We want to find the pressure that brings the lattice parameter b of AlNiCu (Imma) to 4.722 Å, with a tolerance of 0.003 Å, using LDA calculations in CP2K 2026.2. We are restricted to the settings 0, 1.5, 3, 4.5 and 6 GPa, and no other runs can be performed.

The first run, at 0 GPa, gives 4.760 Å.

So far the value is too high. Since pressure usually shortens the lattice parameters, the next setting should lie on the side that corrects this, and we therefore try 1.5 GPa, which gives 4.746 Å.

If the last two results are joined by a straight line, the target falls at about 4.1 GPa. We calculate at 4.5 GPa, the available setting nearest to it, and get 4.721 Å.

The result is within the tolerance of the target, so we stop here, having made three runs.